The target was a change in volume per atom of −5.1 % for AlGa3P4 (R3m), with a tolerance of 0.2 %, and the setting to find was the pressure. All runs used PBE in VASP. Only the settings 1.5, 3, 4.5 and 6 GPa were available for runs, so I could not check anything in between.

The first run, at 3 GPa, gave −3.5 %. Too high, and one point was not enough to know the direction. A second run at 6 GPa gave −6.4 %.

A straight line through the last two runs reached the target at about 4.7 GPa. The nearest available setting was 4.5 GPa, which gave −5.0 %. With that run inside the tolerance, the search was complete after three runs.